# Which of the crystals of space group Imm2 that contain selenium has the wanted minimum optical phonon frequency

Goal: among 15 crystals of space group Imm2 that contain selenium, one with a minimum optical phonon frequency of 29.2 cm⁻¹, within 1.0 cm⁻¹. The minimum optical phonon frequency is calculated per candidate with PBE in VASP 6.6.1.

The mean atomic mass needs no new calculation. Its values for all candidates are:

```
candidate,mean atomic mass (u)
Zn5TeSeS3,62.97
Zn5Te2SeS2,72.52
Zn4HgTeSe4,90.56
MgCd2Se2S,73.19
Ga2SeS2,56.51
BeCd2Se2S,70.64
Zn5TeSe3S,72.35
ZnCd2SeS2,72.22
Cd3Se2S,87.87
Zn3Te2Se,88.39
Hg5Te3Se2,154.37
Mg3Se2S,43.82
Zn3Cd2TeSe4,86.44
In2Se3,93.31
MgZn4Te4Se,87.52
```

Earlier results for crystals of space group Imm2 that contain selenium suggest a rule. Those with a higher mean atomic mass mostly show a lower minimum optical phonon frequency, and this steers the choice. The first candidate is Zn5TeSe3S. Its minimum optical phonon frequency comes out as 43.9 cm⁻¹. This is too high, so the next candidate has a higher mean atomic mass: In2Se3, with 93.31 u. It gives 28.8 cm⁻¹. This is the crystal the search was looking for.